### A wanted density for TaNbAs2 (Imm2) by adjusting the biaxial strain in the (100) plane

At which biaxial strain in the (100) plane does the density of TaNbAs2 (Imm2) reach 10.061 g/cm³, within 0.010 g/cm³? Runs with MACE-MPA-0+D3(BJ) in MACE answer this. The available settings are 0, +0.8, +1.6 and +2.4 %. No other setting can be run.

At +1.6 %, the first calculation gives 10.159 g/cm³.

It is known that stretching a crystal usually lowers its density. Because the current value is too high, the next run used +2.4 % and obtained 10.061 g/cm³. That result is within the tolerance, and the search stops after two runs.